The aim of this search is a minimum direct gap of 4.191 eV within 0.070 eV among 12 crystals that contain selenium. The minimum direct gap of each candidate was calculated individually with r2SCAN in VASP 6.6.1. Prior to these calculations, the crystal structures were relaxed with PBEsol.

The following table lists the mean atomic mass of each candidate, which was known before the search.

```
candidate	structure	mean atomic mass (u)
LiAgSe3C	Cc	61
Cd5Te2SeS2	R3m	96
Cd4HgSe2S3	R3m	90
BaSeO3	P2_1/m	53
Zn5SeS4	R3m	53
ZnSe	zinc blende	72
Zn6TeSeS4	P3m1	61
Cd2TeSe	P-4m2	108
Pb4TeSe2S	Pmm2	143
Ge3TeSeS	Cm	76
TlBiTeSe	R3m	155
ZnCd4Te3Se2	Imm2	106
```

To choose among the candidates, I relied on earlier results for crystals that contain selenium: in these, the minimum direct gap is mostly smaller where the mean atomic mass is higher. Starting with Cd2TeSe, I obtain 0.980 eV. To raise the result, I turned to BaSeO3, which has a lower mean atomic mass of 53 u. Its result is 4.210 eV. That is within the tolerance of the target, and I stopped the search at this crystal.